### Finding the share of Ge replaced by Sn that gives SiGe3O8 (C2) a chosen band gap

My aim was to find the share of Ge replaced by Sn for which the band gap of SiGe3O8 (C2) comes to 3.027 eV with an accuracy of 0.100 eV. I did this with HSE06@PBE in GPAW. The crystal structures used here had already been relaxed with r2SCAN. I could only run the calculations at 0, 33.3, 66.7 and 100 %.

The first calculation was at 66.7 %, and the result was 4.479 eV. With the value too high and only one point so far, I needed a second run to see the trend. At 33.3 % I got 4.810 eV. The change was in the wrong direction, so I switched to 100 % on the opposite side and got 3.090 eV. I reached the target at 100 % with a value of 3.090 eV, after three runs.